This example asks at which pressure the mean nearest-neighbour distance of ScGaO3 (R32) equals 1.997 Å, to within 0.002 Å. We answer it by calculations in the unnamed code with PBE. Calculations are available only at the following settings: 0, 4, 8 and 16 GPa.

We start at 0 GPa and obtain 2.012 Å. The value so far is too high. Since pressure usually brings the atoms closer together, the next setting should lie on the side this indicates, so we try 8 GPa. It gives 1.986 Å. Taking the last two runs and joining them with a straight line, we expect the target at roughly 4.6 GPa. The closest available setting, 4 GPa, gives 1.998 Å. With this, the target of 1.997 Å is met within the tolerance, and the search is complete.

All the runs discussed so far appear in the table below, listed in the order they were done.

| pressure (GPa) | mean nearest-neighbour distance (Å) |
|---|---|
| 0 | 2.012 |
| 8 | 1.986 |
| 4 | 1.998 |